Finding a crystal with a target maximum zone-centre phonon frequency without LO shift among crystals that contain zirconium

The aim is to find which of 11 crystals that contain zirconium has a maximum zone-centre phonon frequency without LO shift of 122 cm⁻¹ within 10 cm⁻¹. Calculations with PBEsol in the unnamed plane-wave code treat the candidates one after the other. We list the known mean atomic mass of the candidates below.

| candidate | mean atomic mass (u) |
|---|---|
| ZrTa (Cmmm) | 136.1 |
| Zr2NbSi2 (P4/mbm) | 66.3 |
| ZrHfTi2N4 (Pmm2) | 52.7 |
| Zr3Mo3C2N4 (P-3m1) | 53.5 |
| ZrHfN2 (P-6m2) | 74.4 |
| ZrVN2 (P4/mmm) | 42.5 |
| ZrTa3Si2 (Fmm2) | 115.0 |
| Zr2SiGeO8 (Cmm2) | 34.3 |
| ZrTi2Pb3O9 (P4/mmm) | 63.5 |
| Zr2SnPbO6 (P4/mmm) | 60.4 |
| ZrSnO4 (P2_1/c) | 45.7 |

The choice of candidates follows a trend seen in earlier results for crystals that contain zirconium. In these, a higher mean atomic mass usually comes with a lower maximum zone-centre phonon frequency without LO shift. We start with ZrTa3Si2 and obtain a maximum zone-centre phonon frequency without LO shift of 424 cm⁻¹. To bring the value down, we move to ZrTa, which has a higher mean atomic mass (136.1 u). Its result is 125 cm⁻¹. The crystal thus meets the target of 122 cm⁻¹, and no further candidate is needed.